**Target band gap: a search over crystals of space group Pmc2_1**

We searched 14 crystals of space group Pmc2_1 for a band gap of 2.6 eV within 0.1 eV, calculating one candidate at a time with HSE06 in VASP 6.6.1. Each candidate's formation energy, from earlier calculations:

| candidate | formation energy (eV/atom) |
|---|---|
| MgCdTe2 | -0.808 |
| Cs2Pb2I3Br3 | -1.331 |
| MgAlNO | -2.076 |
| AlCdNO | -1.362 |
| MgZnTe2 | -0.809 |
| ZnBeTe2 | -0.530 |
| ZnBeS2 | -1.030 |
| ZnAlNO | -1.614 |
| ZnBeSe2 | -0.879 |
| AlCoNO | -1.614 |
| ZnCdTe2 | -0.588 |
| MgZnSe2 | -1.134 |
| MgZnS2 | -1.239 |
| MgZnO2 | -2.163 |

For crystals of space group Pmc2_1, earlier results mostly pair a higher formation energy with a smaller band gap, and this guides the search.

1. Starting with ZnBeTe2, the band gap comes out as 2.4 eV.
2. Too low. Next is ZnCdTe2, with the lower formation energy of -0.588 eV/atom, giving 1.8 eV.
3. Contrary to the rule of thumb, ZnCdTe2 moved the result away from the target. The formation energy alone does not decide, and the search continues. Since the value is too low, we pick ZnBeS2 with its lower formation energy (-1.030 eV/atom) and obtain 4.4 eV.
4. A straight line through the last two results puts the target at a formation energy of about -0.724 eV/atom. Closest among those left is MgCdTe2 (-0.808 eV/atom), which gives 2.4 eV.
5. A linear estimate from the last two results points to a formation energy near -0.830 eV/atom, so we take MgZnTe2 (-0.809 eV/atom), the nearest remaining, and get 2.5 eV.

That matches 2.6 eV within tolerance, and this crystal is the one looked for, found after five runs.